Finding the biaxial strain in the (010) plane that gives Si3Ge4Sn (Amm2) a target density

The target is a density of 4.201 g/cm³ (within 0.020 g/cm³) for Si3Ge4Sn (Amm2). Calculations with PBE in GPAW locate the required biaxial strain in the (010) plane. The accessible settings are limited to -2.4, -1.2, 0, +1.2 and +2.4 %.

The first run, at 0 %, gives 4.288 g/cm³.

Because stretching a crystal usually lowers its density, a result that is too high points to +1.2 % as the next setting. This run gives 4.209 g/cm³.

Since this matches the target of 4.201 g/cm³ within the tolerance, no further runs are needed.